Among 13 crystals of space group Cmcm, you look for a band gap of 10.876 eV, with a tolerance of 0.200 eV. The calculations run one by one in VASP with HSE06. The structures come from an earlier relaxation with PBEsol, not with the method used here.

The mean atomic mass is known for all candidates and appears in the following table.

| candidate | mean atomic mass (u) |
|---|---|
| CsCu2Cl3 | 61.1 |
| CdSO4 | 34.7 |
| LiBF4 | 15.6 |
| CsCuO2 | 57.1 |
| K2PdAs2 | 66.9 |
| In | 114.8 |
| K2AuP | 76.5 |
| Y3TaO7 | 50.9 |
| GdYCuO4 | 53.4 |
| Pt | 195.1 |
| InCl | 75.1 |
| VGaS4 | 41.5 |
| ScCN2F | 20.8 |

We pick candidates with a simple rule that holds for crystals of space group Cmcm: a higher mean atomic mass usually comes with a smaller band gap.

For K2AuP, the first candidate, you obtain 1.525 eV. To raise the value, you take LiBF4, with a lower mean atomic mass (15.6 u), and obtain 10.902 eV. The value is close enough to 10.876 eV, so this crystal is the answer.